### Determination of the biaxial strain in the (100) plane yielding a specified density for HfSiO4 (Fmmm)

Calculations with PBEsol in VASP 6.6.1 were used to find the biaxial strain in the (100) plane at which HfSiO4 (Fmmm) attains a density of 3.12 g/cm³, within 0.01 g/cm³. No settings other than -1.2, 0, +1.2 and +2.4 % can be used in the calculations.

The calculation at 0 %, the first of the series, gave 3.19 g/cm³.

The result up to this point was too high. This, together with the fact that stretching a crystal usually lowers its density, led to +2.4 % being calculated next, and 3.12 g/cm³ was obtained.

As this falls within the tolerance, no further settings were examined.